Finding the isotropic strain that gives MoS2 (P6_3/mmc) the wanted band gap

We want to find the isotropic strain at which MoS2 (P6_3/mmc) has a band gap of 0.60 eV, give or take 0.01 eV. To find it, we run PBEsol in the unnamed plane-wave code. Runs exist for 0, +0.6, +1.2, +1.8 and +2.4 %. Those are the only settings we can pick from.

We start at 0 % and get 0.52 eV. So the opening run was at the edge of the range, and it gave too low a value. There is no room to go further out, which means every remaining candidate is on one side. We take +0.6 % next and get 0.57 eV. A straight line through the last two results hits the target at roughly +0.96 %. The nearest setting to that is +1.2 %, which gives 0.61 eV. That meets the target of 0.60 eV within the tolerance. The search took three runs in total.